The aim is to find which of 12 crystals that contain indium has a minimum direct gap of 2.2 eV, within 0.1 eV, calculating one candidate at a time with PBE in the unnamed plane-wave code. Listed here is volume per atom for the candidates, as found in earlier calculations.

```
candidate,volume per atom (Å³)
YGa9In2N12 (P1),12.94
TaInO4 (Cmmm),12.76
Sc3InO6 (R-3),12.24
AlInO3 (R3m),11.24
ScAlIn2N4 (Cm),14.23
Ga2InN3 (P6_3mc),13.15
Y2AlGa2InN6 (P1),14.07
Al2InAsP2 (P3m1),23.51
In2Si2O7 (C2/m),12.40
Al2Ga3InN6 (Cm),12.03
Ga3In2P5 (C2),22.94
Ga5InAsP5 (P3m1),22.23
```

For crystals that contain indium, earlier results indicate that minimum direct gap mostly falls where volume per atom is larger. The search uses this to pick candidates.

1. For the first candidate, Ga2InN3, the minimum direct gap comes out at 0.5 eV.
2. Since the result is too low, AlInO3 is chosen next for its smaller volume per atom of 11.24 Å³, and it gives 2.3 eV.

This crystal is the one that was looked for, and the search ends here.